### Screening crystals of space group R3 that contain oxygen for a wanted elastic constant C44

Goal: find, among 10 crystals of space group R3 that contain oxygen, a crystal whose elastic constant C44 is 20 GPa give or take 2 GPa. Method: MACE-MPA-0, code: MACE, one crystal per run.

The table below lists the volume per atom of each candidate, taken from earlier calculations.

| candidate | volume per atom (Å³) |
|---|---|
| AlCuSn2O6 | 11.309 |
| GaCuSn2O6 | 11.757 |
| Ti2AlCuO6 | 10.120 |
| InCuSn2O6 | 12.793 |
| LaSc2AlO6 | 12.244 |
| ZnSnBi2O6 | 14.020 |
| Li2VOsO6 | 10.003 |
| Mg2CdHg3O6 | 15.920 |
| LuYScAlO6 | 12.105 |
| NaTa2AgO6 | 12.385 |

To pick candidates we lean on earlier results for crystals of space group R3 that contain oxygen: those with a larger volume per atom mostly have a lower elastic constant C44. We begin with AlCuSn2O6 and obtain 54 GPa. To bring the value down we choose a larger volume per atom: ZnSnBi2O6 has 14.020 Å³ and gives 19 GPa. The result lies within the tolerance, so this crystal is the one we wanted.